At which thickness of a film with (111) faces does the ionisation energy of Mg2Ge (antifluorite) come to 3.507 eV, within 0.010 eV? I tried to answer this with rSCAN calculations in GPAW. All structures were first relaxed with r2SCAN, and the calculations start from those. The settings available to me were limited to 3.7, 7.3, 11 and 14.7 Å.

I started at 11 Å and got 3.437 eV. The result is too low, and I do not yet know which way to turn. At 3.7 Å, I get 3.690 eV.

Since 3.7 Å and 11 Å bracket the target, the next run is at 7.3 Å, in between. It gives 3.512 eV. Since this is within the tolerance, there was no need for another run.